**Fe2SiGe (P-6m2): the share of Ge replaced by Sn that gives a chosen lattice parameter a**

At which share of Ge replaced by Sn does the lattice parameter a of Fe2SiGe (P-6m2) come to 5.146 Å? The tolerance is 0.005 Å. Runs are done with PET-OMat-S in UPET. The available settings are 0, 33.3, 66.7 and 100 %. No others can be run.

First setting 66.7 %. The value comes out as 5.137 Å. This is too low. One run does not show which way to go, so a second run is made at 33.3 %. It gives 5.028 Å. Wrong direction. Next: 100 %, on the opposite side. Result: 5.149 Å. The target was 5.146 Å. This result is within the tolerance. No further runs are needed.

Below is the full list of runs, kept in the order they were made.

| share replaced (%) | a (Å) |
|---|---|
| 66.7 | 5.137 |
| 33.3 | 5.028 |
| 100 | 5.149 |